Which of the crystals that contain cobalt has the wanted formation energy?

The search covers 15 crystals that contain cobalt, looking for a formation energy of -0.5285 eV/atom within 0.0200 eV/atom. I calculated the formation energy for one candidate at a time, with vdW-DF-cx in SIESTA 5.4.2.

Earlier calculations give the mean nearest-neighbour distance for every candidate, listed here:

| candidate | mean nearest-neighbour distance (Å) |
|---|---|
| CoRuSn8 (I-4c2) | 2.7161 |
| V2MnCo (P4/mmm) | 2.4639 |
| Co2NiPt (Pmmm) | 2.4353 |
| Co2Ni2SiGe3 (Pm) | 2.3217 |
| Al6Co2Ni (P-3m1) | 2.4437 |
| Co4Si3Ge (R3) | 2.3264 |
| Co7Pd (Fmmm) | 2.4308 |
| HfCo6Si2Ge4 (P-6m2) | 2.4101 |
| CoSi (P2_13) | 2.3171 |
| Co2NiSn6 (P-3m1) | 2.6608 |
| Co2NiSi6 (P-3m1) | 2.3024 |
| CoPt (R-3m) | 2.6184 |
| MnFeCoPd (Pmmm) | 2.5452 |
| CoPt3Si2Ge2 (Pm) | 2.4051 |
| FeCoNiPd (Pmmm) | 2.5362 |

A helpful pattern from earlier work on crystals that contain cobalt is that those with a larger mean nearest-neighbour distance mostly have a higher formation energy. We can use that to decide which candidate to try.

For the first run I took Al6Co2Ni, and the result is -0.3009 eV/atom. That is too high, so the next candidate should have a smaller mean nearest-neighbour distance: Co4Si3Ge, with a mean nearest-neighbour distance of 2.3264 Å. It gives -0.5411 eV/atom. This is close enough to the target of -0.5285 eV/atom, so the search ends here, after two runs.